Runs with PET-OMAD-S in UPET 0.3.1 are used to find the biaxial strain in the (111) plane that brings the volume per atom of CuI (zinc blende) to 26.112 Å³, within 0.040 Å³. The choice is limited to -2.25, -1.5, -0.75 and 0 %, since runs are possible only there.

The first result, at 0 %, is 26.418 Å³.

-1.5 % comes next and gives 25.974 Å³. It was chosen because the value so far is too high and stretching a crystal usually gives it more volume.

By a straight line through the last two points the target lies at about -1.03 %. The run at -0.75 %, nearest to it, gives 26.193 Å³.

The search ends without a match. Settings -1.5 % and -0.75 % are neighbours whose results enclose 26.112 Å³, yet both miss the tolerance. The best available is -0.75 % (26.193 Å³), and interpolating between the two gives about -1.03 %.

The following table gives every run in the sequence in which it was carried out.

```
strain (%)  volume per atom (Å³)
0                         26.418
-1.5                      25.974
-0.75                     26.193
```